The search covers 9 point defects in crystals that contain nitrogen and stops at one whose defect formation energy is 5.982 eV, within 0.100 eV. Calculations use SevenNet-l3i5 in SevenNet, one candidate per run. The following table lists the outward shift of the neighbours for each candidate, taken from earlier calculations.

```
candidate  crystal structure                                               defect  mean outward shift of neighbours (Å)
CrW2MoN4                  Cm   N vacancy (next to 3 Cr and 3 W), cell of 23 atoms                                   0.0
Hf4C3N                 Pm-3m                          N vacancy, cell of 31 atoms                                   0.0
Al2GaInN4                 Cm                   N-on-Ga antisite, cell of 32 atoms                                   0.1
Hf4Al2CN               P-3m1           Hf vacancy (next to 3 N), cell of 31 atoms                                   0.1
ScGaN2                  Imma  N vacancy (next to 3 Ga and 3 Sc), cell of 31 atoms                                   0.0
Zr4CN3                 Pm-3m                    C-on-N antisite, cell of 32 atoms                                   0.0
HfTi3CN3                 R3m                  Ti-on-Hf antisite, cell of 32 atoms                                   0.0
Ga2AsN                   R3m                  Ga-on-As antisite, cell of 28 atoms                                   0.0
Hf2TiCN2              I4/mmm                    C-on-N antisite, cell of 30 atoms                                   0.0
```

The choice of candidate follows a trend from earlier results for point defects in crystals that contain nitrogen: where the outward shift of the neighbours is larger, the defect formation energy is mostly higher as well.

1. For the Ga-on-As antisite in Ga2AsN, the first candidate, the result is 1.016 eV.
2. Too low. The next candidate, the N-on-Ga antisite in Al2GaInN4, has a larger outward shift of the neighbours of 0.1 Å and gives 5.968 eV.

This crystal meets the target of 5.982 eV, found after two runs.